### Setting share of S replaced by Te so that Zn4SeS3 (Amm2) has the wanted lattice parameter a

The aim is to find the share of S replaced by Te at which Zn4SeS3 (Amm2) has a lattice parameter a of 4.0281 Å, to within 0.0200 Å. The runs use Stillinger-Weber in LAMMPS. The settings available for the runs are 0, 33.3, 66.7 and 100 %, and no others.

The search opens with a run at 100 %, which gives 4.2256 Å. The value from the first run, made at the extreme setting, is too high. With only one direction left, we take 33.3 % next. The result is 4.0270 Å. This is within the tolerance, so the search ends here. If exactly 4.0281 Å were needed, interpolation between the runs points to about 33.7 %.